This section shows how the strain along [010] under uniaxial stress needed for a uniaxial stress of 1.38 GPa in TiSi2 (Cmcm) can be found by calculation. We accept a deviation of 0.30 GPa and use PBEsol in VASP 6.6.1. Only the settings -1.5, -0.75, +0.75 and +1.5 % are available for the calculations.

Our starting point is −1.5 %, which gives −3.00 GPa.

The value so far is too low. We know that more stretching needs more tensile stress, so the next setting to try is +0.75 %. It gives 1.39 GPa. This lies within the tolerance, and we stop the search at this point.